The question is at what biaxial strain in the (001) plane the mean nearest-neighbour distance of LiV2O4 (spinel) equals 1.930 Å, give or take 0.001 Å. Each run is a PBEsol calculation in Quantum ESPRESSO. The choice is limited to -1.5, -0.75, 0, +0.75 and +1.5 %. Settings in between can't be run.

We start at 0 % and get 1.917 Å. So far the result is too low. We know that stretching a crystal usually moves its atoms apart. That points to +0.75 %, which gives 1.924 Å.

The linear estimate from the last two runs is about +1.39 %. The closest available setting is +1.5 %, and it gives 1.930 Å. That matches 1.930 Å within the tolerance, so no more runs are needed.

The table below lists every run so far, earliest first.

| strain (%) | mean nearest-neighbour distance (Å) |
|---|---|
| 0 | 1.917 |
| 0.75 | 1.924 |
| 1.5 | 1.930 |